# LiBS2 (R3m) and pressure: a step-by-step search for a wanted band gap

Here we search for the pressure that brings the band gap of LiBS2 (R3m) to 0.92 eV, to within 0.01 eV. Each trial is a calculation with PW91 in VASP. Only 0, 2, 4, 6 and 8 GPa are available as settings for the runs, and any answer must be chosen from among them.

We begin with a first run at 0 GPa, which gives 1.07 eV.

Since the first run sat at the edge of the available settings and its value was too high, all remaining candidates lie on one side. Of these, 4 GPa comes next, and it gives 0.92 eV. The result lies within the tolerance, which means the search is finished. Reaching 0.92 eV took two runs.